Finding the strain along [11-20] under uniaxial stress that gives MoSeS (P-6m2) a chosen minimum direct gap

We want the minimum direct gap of MoSeS (P-6m2) to come to 0.735 eV, within 0.007 eV, and ask which strain along [11-20] under uniaxial stress achieves this. The answer comes from LDA calculations in CP2K 2026.2. We did not relax the structures with the same method: that step had already been done with rev-vdW-DF2. The choice is restricted to 0, +1, +2 and +3 %, since these are the only settings at which a run can be made.

The first run, at 0 %, gives 0.782 eV. An extreme setting was used first, and it produced a value above what we want. The search can only go one way from there. The next run, with +1 %, gives 0.739 eV. This is within the tolerance, and the search ends here after two runs.